This section searches 13 crystals that contain gallium for an effective hole mass of 0.19 mₑ within 0.01 mₑ, calculating one candidate at a time with PBEsol+D3 in SIESTA. For each candidate, the table below gives the minimum direct gap obtained in previous calculations.

```
candidate,structure,minimum direct gap (eV)
AlGa2As3,P3m1,0.87
GaAlP2,P3m1,1.63
Ga3AlAs4,I-42m,0.90
AlGa2Sb3,P3m1,0.36
GaIn3Se3S,P3m1,0.33
Ga5Sb4P,I-4,0.33
AlGaCu2Te4,I-4,0.85
AlGa4As4P,Cm,1.08
Ga2In2Se3S,P3m1,0.38
GaAgTe2,I-42d,0.39
GaAlP2,Cm,1.63
Ga6SbAs2P3,Cm,0.46
Al2GaAs3,I-4m2,1.35
```

Among crystals that contain gallium, a larger minimum direct gap has mostly gone with a larger effective hole mass in earlier results, and the choice is made accordingly.

Starting with GaAlP2 (P3m1), one obtains 0.32 mₑ.

Too high a result calls for a smaller minimum direct gap. The candidate Ga3AlAs4, at 0.90 eV, gives 0.12 mₑ.

Joining the two most recent results by a straight line indicates a minimum direct gap of about 1.16 eV. Among those left, AlGa4As4P (1.08 eV) lies nearest and gives 0.14 mₑ.

Being below the target, the result points to a crystal with a larger minimum direct gap. For Al2GaAs3, with 1.35 eV, the calculation gives 0.19 mₑ.

The crystal thus meets the target of 0.19 mₑ, and no further candidate is examined.